# Mean nearest-neighbour distance of Ge4Te3Se (C2/m) as a function of pressure

The aim is to find the pressure at which the mean nearest-neighbour distance of Ge4Te3Se (C2/m) reaches 2.9027 Å, within 0.0060 Å. This is determined by calculations with r2SCAN in VASP. Calculations are available only at the following settings: 0, 2, 4 and 8 GPa.

A first calculation is carried out at 2 GPa. It gives 2.8715 Å.

At this stage the result is too low. It is known that pressure usually brings the atoms closer together. The search therefore moves to 0 GPa, where the calculated value is 2.9044 Å.

This result is within the tolerance, and the search ends after two runs.